For Zr2HfSnS8 (I-4), the pressure giving a lattice parameter a of 6.139 Å within 0.003 Å is located with PET-MAD-S 1.6 calculations in UPET 0.3.1. Only 0, 1, 2 and 4 GPa are supported as settings for new runs.

The first run, at 0 GPa, gives 6.209 Å. It is known that pressure usually shortens the lattice parameters. With the current value too high, 2 GPa was therefore chosen next, and 6.174 Å was obtained. A straight line through the last two runs reaches the target at about 4.0 GPa. The nearest available setting is 4 GPa, which gives 6.141 Å. The target of 6.139 Å is thus met within the tolerance, and the search is concluded after three runs.